One candidate at a time, the formation energy is calculated with PBEsol in SIESTA until one of 13 crystals of four elements gives −2.4517 eV/atom within 0.1000 eV/atom.

Earlier calculations give the following mean nearest-neighbour distance for the candidates.

```
candidate            mean nearest-neighbour distance (Å)
MgZn2CdSe4 (Pm)                                   2.4833
TiTaAl9Ni (Fmm2)                                  2.6757
Ti3Ta3Al2C4 (P3m1)                                2.2507
Rb3Ta3B2O12 (P-62m)                               1.8548
Hf2Ta3V3C8 (Pm)                                   2.1362
Cs2Pb2I3Br3 (Cmmm)                                3.1726
Sc2GeSnO7 (Cm)                                    1.8981
GaCuTeS (Amm2)                                    2.3777
NaAsPI (P4mm)                                     2.6065
Ba3Zr2SnO9 (Cmmm)                                 2.2522
CdPbTeSe (P3m1)                                   2.7666
Sr2LuVO6 (P4/mmm)                                 2.1114
RbScFeN2 (P-4m2)                                  2.2581
```

For crystals of four elements, mean nearest-neighbour distance and formation energy have mostly risen together in earlier results: a larger mean nearest-neighbour distance, a higher formation energy. Candidates are picked accordingly.

The first candidate, CdPbTeSe, gives −0.2999 eV/atom. Since the value is above the target, Hf2Ta3V3C8 follows, with its smaller mean nearest-neighbour distance of 2.1362 Å. It gives −0.6841 eV/atom. The result is too high. The next candidate is Rb3Ta3B2O12, with a smaller mean nearest-neighbour distance of 1.8548 Å. It gives −2.7915 eV/atom. A straight line through the last two results puts the target at a mean nearest-neighbour distance of about 1.9002 Å. Nearest among those left: Sc2GeSnO7 (1.8981 Å), giving −2.4927 eV/atom. That matches the target within tolerance. The search ends with this crystal.